Task: find the biaxial strain in the (100) plane at which ZrSi3O8 (Fmm2) has a minimum direct gap of 5.454 eV, give or take 0.030 eV. Each run uses r2SCAN in VASP 6.6.1. We can only run the calculations at -1.5, 0, +1.5 and +3 %.

A first calculation at −1.5 % gives 5.576 eV. Starting at an extreme setting gave a value that was too high. Only one direction is now open. The next run uses 0 % and returns 5.437 eV.

The result falls within the tolerance. No further runs are needed. Between the runs, interpolation gives about −0.18 % for exactly 5.454 eV.